Search over strain along [001] under uniaxial stress for a target density in Si3GeSn2N8 (Pm)

Calculations with PBE in VASP 6.6.1 are used to find the strain along [001] under uniaxial stress at which the density of Si3GeSn2N8 (Pm) equals 4.764 g/cm³ to within 0.006 g/cm³. Calculations are restricted to the settings -2.4, -1.2, 0, +1.2 and +2.4 %.

Run 1 at 0 %: 4.749 g/cm³.

The result so far is too low, and stretching a crystal usually lowers its density. On that basis the search continues with -1.2 %, which returns 4.777 g/cm³.

Between -1.2 % and 0 % there is no further setting to try, and the target of 4.764 g/cm³ sits between their results without either being close enough. The nearest value is 4.777 g/cm³, from -1.2 %. Interpolation between the two points puts the target at about -0.6 %.